### Formation energy across crystals that contain silicon: finding a match to the target

Out of 14 crystals that contain silicon, which one has a formation energy of -2.4019 eV/atom within 0.0400 eV/atom? Candidates are calculated one at a time with PBEsol in VASP to answer this. For each candidate, the volume per atom is known from previous calculations and is shown below.

| candidate | volume per atom (Å³) |
|---|---|
| SiSnS3 (R3c) | 25.89 |
| Ir2SiGe (P2_1/m) | 14.78 |
| HfTiNb2Si8 (Imm2) | 14.79 |
| V6AlSiC4 (P-6m2) | 10.49 |
| Si2Pb (P3m1) | 25.93 |
| RhSi (Pnma) | 13.50 |
| HfSiGe2O8 (Cmm2) | 9.77 |
| Ti2CoWSi4 (Pm) | 13.56 |
| ZrTiTa2Si4 (Pmmm) | 15.63 |
| Zn2SiSnSb4 (I-4) | 29.07 |
| ZnRu2Si (P4/mmm) | 12.76 |
| HgSiCS (P3m1) | 15.67 |
| Si14GeSn (P-4m2) | 21.02 |
| Li4Al4Si3Ge (P-43m) | 17.22 |

For crystals that contain silicon, earlier results show that the formation energy is mostly higher where the volume per atom is larger, so the search follows that trend.

The search begins with HgSiCS, for which the formation energy is 0.2052 eV/atom. Being too high, this calls for a candidate with a volume per atom that is smaller. HfSiGe2O8, at 9.77 Å³, gives -2.4073 eV/atom. This is the crystal we were looking for, so the search stops here.